Target: a lattice thermal conductivity at 300 K of 22.71 W/(m K) for TiCoSb (half-Heusler), to within 0.30 W/(m K). Variable: biaxial strain in the (001) plane. Calculations: PBEsol, VASP 6.6.1. Calculations are available only at 0, +0.8, +1.6 and +2.4 %.

Run 1: +1.6 %, result 21.10 W/(m K). Too low, and with a single point the direction is undetermined. A second run at +0.8 % yields 22.88 W/(m K). This satisfies the tolerance for the target value 22.71 W/(m K), and the search ends after two runs. Exactly 22.71 W/(m K) corresponds, by interpolation between the runs, to about +0.876 %.